Target formation energy -0.51 eV/atom, tolerance 0.06 eV/atom, among 16 crystals that contain aluminium. Calculations one candidate at a time, PBE in CP2K.

The table gives the known mean atomic mass of each candidate.

| candidate | structure | mean atomic mass (u) |
|---|---|---|
| NbAlMo2 | Heusler | 78 |
| AlN | P6_3/mmc | 20 |
| Al3In2P5 | R3m | 47 |
| Al2GaSb3 | Cc | 81 |
| HfAlCoRh | P4mm | 92 |
| Sc4AlInN6 | Cmmm | 34 |
| AlSb | Immm | 74 |
| Al4AsP3 | Amm2 | 34 |
| AlGaBN3 | P3m1 | 25 |
| AlGaIn4AsP5 | Cm | 65 |
| AlGaBSb3 | C222_1 | 79 |
| Al4NiPtRu2 | Pm | 70 |
| AlB3Bi2As2 | Cm | 78 |
| Al2Ga3As3N2 | R3m | 52 |
| ZrAl2PbO6 | R32 | 45 |
| LaAlNiSb | Pmn2_1 | 87 |

For crystals that contain aluminium, mean atomic mass and formation energy have mostly risen together in earlier results: a higher mean atomic mass, a higher formation energy. Candidates are picked accordingly.

Starting with AlSb, the formation energy comes out as 0.06 eV/atom. The result is too high. The next candidate is Al2Ga3As3N2, with a lower mean atomic mass of 52 u. It gives -0.22 eV/atom. The last two results, joined by a straight line, place the target near a mean atomic mass of 29 u. Of the remaining candidates, AlGaBN3 (25 u) is closest. Result -0.73 eV/atom. Being below the target, this result points to a crystal with a higher mean atomic mass. Sc4AlInN6, whose mean atomic mass is 34 u, gives -1.39 eV/atom. Sc4AlInN6 does not follow the rule of thumb: its result is further from the target. Other factors besides the mean atomic mass play a part. Since the value is below the target, Al3In2P5 follows, with its higher mean atomic mass of 47 u. It gives -0.49 eV/atom. This crystal meets the target within tolerance, found after five runs. End of search.